The task is to find, among 12 crystals that contain gallium, a crystal with a density of 5.2 g/cm³, within 0.3 g/cm³. Candidates are calculated one at a time with PBE in Quantum ESPRESSO 7.5. For every candidate, the mean atomic mass is known in advance, as listed here.

```
candidate      structure  mean atomic mass (u)
GaSb3Te5Se            Pm                115.20
ZnGa2Pt            P-3m1                 99.98
GaAl3N4             P3m1                 25.84
AlGaIn2Se6         P-6m2                 80.02
Ga4AsN3             Pmm2                 49.48
Ga2Au       antifluorite                112.14
Al2Ga2SbN3          P3m1                 44.65
Sr2TaGaO6           C2/m                 52.19
Al5GaP6             Pmm2                 32.54
K3GaP2              C2/c                 41.49
GaSbP2              P3m1                 63.36
Sc2GaInSe6         P-6m2                 74.83
```

Earlier results for crystals that contain gallium show that a higher mean atomic mass mostly comes with a higher density. This trend guides the choice of candidates. For GaSbP2, the first candidate, the density comes out as 3.9 g/cm³. The value lies below the target, so Sc2GaInSe6, whose mean atomic mass is higher at 74.83 u, is calculated next. It gives 4.7 g/cm³. From a straight line through the last two results, the target corresponds to a mean atomic mass of about 82.00 u. The nearest candidate left is AlGaIn2Se6, with 80.02 u. It gives 5.2 g/cm³. The search ends here, since this crystal meets the target within the tolerance.